To find a crystal among 11 crystals of space group P3m1 that contain nitrogen whose elastic constant C12 is 131.18 GPa, within 1.00 GPa, we run r2SCAN calculations in the unnamed code for one candidate at a time.

The following table gives the formation energy of the candidates, as found in earlier calculations.

| candidate | formation energy (eV/atom) |
|---|---|
| HfMoN | -0.846 |
| TiMoN | -0.943 |
| ZrHf2CN2 | -1.686 |
| B2PN | -0.286 |
| Ga2PN | -0.289 |
| GaIn3N4 | -0.176 |
| ZrWN | -0.692 |
| Y3Sc2InN6 | -1.663 |
| ZrMoN | -0.811 |
| TaVN | -0.938 |
| Al2GaN3 | -1.300 |

Since earlier results for crystals of space group P3m1 that contain nitrogen show that a higher formation energy mostly goes with a lower elastic constant C12, this trend serves as a guide in the search. We begin with TiMoN, which gives 107.69 GPa. The result is too low. Following the rule of thumb, we pick ZrHf2CN2, which has a lower formation energy of -1.686 eV/atom, and obtain 130.67 GPa. The result for ZrHf2CN2, 130.67 GPa, is within the tolerance, so the search ends here after two runs.